### Strain along [001] under uniaxial stress needed for a chosen volume per atom in Na5InSe2S2 (P2_1)

This entry tracks a search for the strain along [001] under uniaxial stress that brings the volume per atom of Na5InSe2S2 (P2_1) to 24.437 Å³, within 0.005 Å³, using PBEsol calculations in VASP 6.6.1. Bear in mind that we can only look at -1, -0.5, 0, +0.5 and +1 %, since those are the settings for which runs can be done here.

Starting from 0 %, the first result is 24.476 Å³. The value so far is too high. Since stretching a crystal usually gives it more volume, the next setting to try is −0.5 %, which gives 24.457 Å³. A straight-line estimate through the last two runs lands at about −1.03 %. Since −1 % is the nearest available setting, that was run next, giving 24.439 Å³. That meets the target within the tolerance, which ends the search after three runs.